**A search of crystals that contain titanium by effective hole mass**

This section searches 10 crystals that contain titanium for one with an effective hole mass of 1.81 mₑ. A deviation of 0.07 mₑ is allowed. Each candidate is calculated separately with GLLB-SC in GPAW. A relaxation with PBEsol was done first. The calculations here use the resulting structures.

For each candidate, the minimum direct gap is already known from earlier work. The table shows these values.

```
candidate	structure	minimum direct gap (eV)
Ti4PdPt3Sn4	P-43m	0.95
TiZnCdSe4	I-4	2.08
BaTi2PbO6	Fm-3m	3.62
TiCoSb	half-Heusler	2.29
TiGe3O8	Immm	3.86
TiO2	C2/m	5.20
TiO2	I4_1/amd	4.56
HfTiO4	Cmmm	4.37
CaTiO3	Amm2	4.89
Sr2TiPbO6	P4mm	2.76
```

Among crystals that contain titanium, a larger minimum direct gap mostly goes with a larger effective hole mass. This is known from earlier results. It helps us choose the next candidate.

First, TiCoSb is calculated. The result is 0.72 mₑ.

The value lies below the target. A crystal with a larger minimum direct gap is therefore next. This is TiGe3O8, at 3.86 eV. The result is 1.84 mₑ.

This crystal meets the target. No further candidates need to be checked.